At what number of layers does the minimum direct gap of HgI2 (P4_2/nmc) reach 1.619 eV, to within 0.030 eV? We answer this with calculations using r2SCAN+D3(BJ) in VASP. Only the settings 1, 2, 3 and 5 layers are open to calculation, and no values in between can be tried.

We begin at 3 layers and obtain 1.726 eV. Too high, then. One point says nothing about direction, so we add a run at 2 layers and obtain 1.838 eV. The last step went the wrong way, so we turn to 5 layers, on the other side. This gives 1.604 eV. This is within the tolerance, and the search ends here after three runs.

All of these runs are gathered in the table that follows, listed in the order in which they were done.

| layers | minimum direct gap (eV) |
|---|---|
| 3 | 1.726 |
| 2 | 1.838 |
| 5 | 1.604 |